## Searching films with (110) faces that contain ruthenium for a given surface energy

We seek, among 9 films with (110) faces that contain ruthenium, one with a surface energy of 2.51 J/m² (tolerance 0.03 J/m²). Candidates are calculated one by one with PBEsol in GPAW 26.7.0.

We begin with the mean nearest-neighbour distance of each candidate, known from earlier calculations.

| candidate | crystal structure | film | mean nearest-neighbour distance (Å) |
|---|---|---|---|
| IrRu(110) | P4/mmm | 9.5 Å | 2.618 |
| TiGaNiRu(110) | P4mm | 6.5 Å | 2.492 |
| TaAlRu2(110) | P4/mmm | 6.5 Å | 2.590 |
| RuP2(110) | Pnnm | 7.7 Å | 2.316 |
| AlRu(110) | CsCl type | 10.5 Å | 2.568 |
| Ti2CuRu(110) | P4/mmm | 6.5 Å | 2.556 |
| FeRu2Sn(110) | Heusler | 6.5 Å | 2.584 |
| RuSi(110) | CsCl type | 12.4 Å | 2.474 |
| Al3Ru2(110) | I4/mmm | 8.7 Å | 2.525 |

Among films with (110) faces that contain ruthenium, a larger mean nearest-neighbour distance has mostly gone with a higher surface energy in earlier results, and we use this to choose.

The calculation for IrRu(110), taken first, gives 3.54 J/m². Too high, so RuSi(110) is tried next, with its smaller mean nearest-neighbour distance of 2.474 Å. Result: 1.87 J/m². From the last two results, a straight line places the target at about 2.529 Å in mean nearest-neighbour distance. We take Al3Ru2(110) (2.525 Å) and obtain 2.23 J/m². A linear estimate from the last two results gives a mean nearest-neighbour distance of roughly 2.565 Å. The closest remaining candidate is AlRu(110), at 2.568 Å, which gives 2.53 J/m². That is close enough to the target, so this crystal is the answer.